Which of 11 crystals that contain germanium has a mean nearest-neighbour distance of 2.478 Å, to within 0.030 Å? We calculate the mean nearest-neighbour distance for one candidate at a time, using PBE in GPAW. Each candidate is listed below together with its mean atomic mass, which is known beforehand.

| candidate | structure | mean atomic mass (u) |
|---|---|---|
| ZrSi4GeN8 | R3m | 28 |
| Ru2SiGe | P2_1/m | 76 |
| Si3Ge2SnC2 | Cmm2 | 47 |
| Ca3Si5Ge | R3 | 37 |
| Mg4SiGeO8 | C2/m | 23 |
| Ta2GeC | P-4m2 | 112 |
| HfZnCdGeO6 | R3 | 52 |
| ZrGeO3 | Amm2 | 42 |
| Ge3TeSeS | Imm2 | 76 |
| GeAs2Te2S2 | Imm2 | 77 |
| Ge3SnO4 | Cmmm | 50 |

Among crystals that contain germanium, earlier results show that a higher mean atomic mass mostly goes with a larger mean nearest-neighbour distance. This trend helps us decide which candidate to try next.

The search opens with ZrSi4GeN8, whose mean nearest-neighbour distance is 1.877 Å. This is too low, so we turn to a crystal with a higher mean atomic mass: GeAs2Te2S2, whose mean atomic mass is 77 u. It gives 2.461 Å. This crystal is therefore the one we were looking for.